Control of the lattice parameter c of NaMgAs (P4/nmm) by pressure

This search seeks the pressure at which the lattice parameter c of NaMgAs (P4/nmm) equals 7.187 Å within 0.006 Å, computed with PBE in CP2K. The accessible settings are restricted to 0, 0.5, 1 and 2 GPa.

The first run, at 0 GPa, gives 7.219 Å. With the value too high, the next step follows from physics: pressure usually shortens the lattice parameters. Hence 0.5 GPa, giving 7.186 Å. This meets the target of 7.187 Å within tolerance, ending the search after two runs.